Using GPAW 26.7.0 with PBEsol, we searched for the biaxial strain in the (001) plane that brought the mean nearest-neighbour distance of Ta2NbCo12W (I4/mmm) to 2.5186 Å, within a tolerance of 0.0002 Å. Only the settings -0.8, 0, +0.8 and +1.6 % were available for the calculations.

The search began at 0 %, which gave 2.5166 Å. The next step followed from the fact that stretching a crystal usually moves its atoms apart. Given that the value so far was too low, +0.8 % was evaluated and produced 2.5187 Å. This value fell within the tolerance, so the search was concluded after two runs. Interpolation between the runs indicated that exactly 2.5186 Å would be reached at about +0.762 %.